Our question concerns SiGe3O8 (P2): what biaxial strain in the (100) plane brings its volume per atom to 8.714 Å³, give or take 0.020 Å³? To find out, we run PET-OMAD-S calculations in UPET. The set of possible settings is fixed: runs can be made at -2.25, -1.5, -0.75 and 0 %, but not at any other value.

We begin with a run at 0 %, which gives 8.831 Å³. Since the value is too high and stretching a crystal usually gives it more volume, there is no need to test settings on the other side. The next run, at −1.5 %, produces 8.673 Å³. Because the target falls between the results for −1.5 % and 0 %, we move to −0.75 %, between these two settings, and get 8.752 Å³. Although the target of 8.714 Å³ lies between the results for −1.5 % and −0.75 %, which are neighbours among the available settings, neither result is close enough to count. The best we can report is −0.75 %, giving 8.752 Å³. Interpolating linearly between the two results suggests that the target would be reached at about −1.11 %.